## Films with (010) faces screened for a wanted ionisation energy

This section identifies which of 11 films with (010) faces has an ionisation energy of 8.712 eV, within 0.100 eV. We calculated candidates one by one with PBE0@PBE in GPAW 26.7.0. All structures were first relaxed with PBE. The table below lists the band gap of each candidate from earlier calculations.

```
candidate,crystal structure,film,band gap (eV)
GeSnN2(010),Ima2,7.8 Å,2.5
LiInSe2(010),Pna2_1,4.3 Å,3.9
Ca2BrF3(010),–,"8 Å, Br at the surface",4.7
RuP4(010),P-1,13.2 Å,1.4
ZrHfO4(010),P2_1/m,5.4 Å,6.3
Na2Te(010),Pnma,9.6 Å,3.0
Ga5AsP4(010),Cm,3.9 Å,3.2
TaAlO4(010),Pbcn,11.4 Å,6.0
AlGa2InP4(010),Cm,7.9 Å,2.7
ZrO2(010),P2_1/c,5.2 Å,4.4
Si2GeN4(010),P2_1/m,7.5 Å,2.9
```

Earlier results for films with (010) faces show that those with a larger band gap mostly have a higher ionisation energy. We used this to guide the choice. AlGa2InP4(010) was calculated first. It gives 6.232 eV. The value is too low. The next candidate, TaAlO4(010), has a larger band gap of 6.0 eV and gives 8.656 eV. It is therefore the crystal we were looking for. The search took two runs.